Goal: a mean nearest-neighbour distance of 2.621 Å for W2MoSi6 (Fmmm), within 0.002 Å, by choosing the strain along [010] under uniaxial stress. Method: PBE, run in VASP. Only the settings -0.8, 0, +0.8 and +1.6 % are open to us.

First run: at 0 %, the result is 2.609 Å. At this point the value is too low. A known fact helps here: stretching a crystal usually moves its atoms apart. It points the search toward +1.6 %. The value for +1.6 % is 2.627 Å. A straight line through the last two runs reaches the target at about +1.07 %. The nearest available setting is +0.8 %. It gives 2.622 Å. The result is close enough to 2.621 Å. The search is complete after three runs.